Here is our question. At which pressure does the band gap of CdGeO3 (R-3c) reach 1.333 eV, within 0.040 eV? We answer it with PBEsol calculations in VASP 6.6.1. Only the following settings can be chosen for a run: 0, 5, 10 and 20 GPa.

First we try 0 GPa. We obtain 1.082 eV. A result that is too low at the outermost setting leaves only one direction open. The subsequent run therefore used 5 GPa, for which the value was 1.317 eV. This value lies within the tolerance. The search ends after two runs.